At what thickness of a film with (11-20) faces does the mean nearest-neighbour distance of MoP (WC type) reach 2.4088 Å, within 0.0008 Å? Calculations with PET-OMat-S in UPET 0.3.1 are used to answer this. Calculations are available only at 6.4, 8, 9.6 and 11.2 Å.

The first run, at 11.2 Å, gives 2.4255 Å. With the extreme setting already giving too high a value, only settings in one direction are left to test. Next is 8 Å, with a result of 2.4157 Å. Moving further in the same direction, to 6.4 Å, gives 2.4089 Å. The result lies within the tolerance, so the search stops here.

The following table collects every run described above, ordered as they were carried out.

```
thickness (Å)  mean nearest-neighbour distance (Å)
11.2                                        2.4255
8                                           2.4157
6.4                                         2.4089
```